Which of the crystals that contain nitrogen reaches the wanted band gap

Among 9 crystals that contain nitrogen, which has a band gap of 1.168 eV, within 0.100 eV? To find out, we calculated the band gap of one candidate at a time with rVV10 in the unnamed code. The following table gives the known mean atomic mass of each candidate.

```
candidate,mean atomic mass (u)
H10C14SNO (P2_1/c),8.90
GaB5PN5 (P3m1),18.73
In2B4Sb3N3 (P3m1),56.68
Al5InSbN5 (P3m1),36.79
H2C9S2N2Cl2 (P-1),16.07
H4SeCN2 (P2_1/c),15.38
Al3B4N7 (Cm),15.87
B6P5N (P-62m),19.48
B2AsN (Imm2),27.64
```

Earlier results for crystals that contain nitrogen show that those with a higher mean atomic mass mostly have a smaller band gap. We use this to guide the choice of candidates.

A first calculation for Al5InSbN5 gives 0.000 eV. This is below the target, so we turned to B6P5N, whose mean atomic mass of 19.48 u is lower. Its result is 0.435 eV. Since the result is too low, we moved to a lower mean atomic mass and calculated H10C14SNO (8.90 u), obtaining 1.133 eV. That matches the target of 1.168 eV, so this is the crystal sought, found after three runs.